Finding the pressure at which WMoN2 (P-3m1) reaches a target Fermi velocity

Calculations at the PBE level in VASP 6.6.1 were used to locate the pressure at which WMoN2 (P-3m1) attains a Fermi velocity of 7.410 ×10⁵ m/s, to within 0.020 ×10⁵ m/s. Runs can be carried out only at 0, 4, 8 and 16 GPa, with no intermediate settings.

Starting at 0 GPa, we obtain 7.241 ×10⁵ m/s. With the first run placed at one end of the range of settings and its result too low, all remaining candidates lie on a single side. Among them, 4 GPa comes next, and it gives 7.333 ×10⁵ m/s.

According to a linear estimate from the last two runs, the target is reached at about 7.3 GPa. At 8 GPa, the closest available setting, we find 7.421 ×10⁵ m/s. With this result inside the tolerance, the search stops, having taken three runs in total.

All runs described above are summarised below, listed in the sequence in which they were performed.

| pressure (GPa) | mean Fermi velocity (×10⁵ m/s) |
|---|---|
| 0 | 7.241 |
| 4 | 7.333 |
| 8 | 7.421 |